The biaxial strain in the (001) plane at which the in-plane stress of Mg3Ru2 (P4_132) reaches -1.83 GPa, within 0.20 GPa, is sought by calculations with PBE in VASP. Only the settings -1, -0.5, +0.5 and +1 % are available for runs.

The first run, at -0.5 %, gives -0.82 GPa. The value obtained so far is too high. Since more stretching needs more tensile stress, -1 % was run next, and -1.69 GPa was obtained. This is within the tolerance, and the search ends after two runs.